# Searching crystals that contain molybdenum for a target formation energy

The task is to pick out, from 10 crystals that contain molybdenum, one with a formation energy of -0.753 eV/atom within 0.080 eV/atom. The candidates are calculated singly with PBEsol in VASP.

From previous calculations we know the mean nearest-neighbour distance for every candidate. Here they are:

| candidate | structure | mean nearest-neighbour distance (Å) |
|---|---|---|
| MoGeS4 | Imma | 2.39 |
| VMoSn2O8 | Imm2 | 1.99 |
| IrMoO5 | Amm2 | 1.88 |
| ZrWMoO8 | Cm | 1.81 |
| CrMo2 | P-3m1 | 2.53 |
| Ta2WMo3C3N3 | P31m | 2.16 |
| W2MoGe6 | C222 | 2.64 |
| WMoS4 | Cmmm | 2.35 |
| Nb6MoN7 | R-3m | 2.18 |
| TaWMo | Fmm2 | 2.72 |

In earlier results for crystals that contain molybdenum, those with a larger mean nearest-neighbour distance have tended to show a higher formation energy, and we use that to choose the next candidate. First up is CrMo2, with a formation energy of 0.428 eV/atom. That is too high, so we moved to a crystal with a smaller mean nearest-neighbour distance: Ta2WMo3C3N3, at 2.16 Å. It gives -0.505 eV/atom. A linear estimate from the last two results points to a mean nearest-neighbour distance near 2.06 Å. The nearest remaining candidate is VMoSn2O8 (1.99 Å), which gives -1.934 eV/atom. We are stopping the search at this point. Based on what we have computed and on the rule we followed, the wanted mean nearest-neighbour distance lies somewhere between 1.99 Å and 2.16 Å. None of the candidates still untried sits in that interval. For the record, Ta2WMo3C3N3's value of -0.505 eV/atom was the closest we got.